## Finding the right biaxial strain in the (110) plane for a chosen mean nearest-neighbour distance in CdCu2GeSe4 (I-42m)

The task is to find the biaxial strain in the (110) plane at which CdCu2GeSe4 (I-42m) has a mean nearest-neighbour distance of 2.4514 Å, within 0.0010 Å, using r2SCAN calculations in VASP. Runs are possible at -1.5, -0.75, 0, +0.75 and +1.5 %, and at no other settings.

A first calculation is made at 0 %. It returns 2.4403 Å.
It is well established that stretching a crystal usually moves its atoms apart. Given that the current value is too low, +1.5 % is the natural next choice, and it yields 2.4507 Å.
That is within the tolerance, so the search ends after two runs.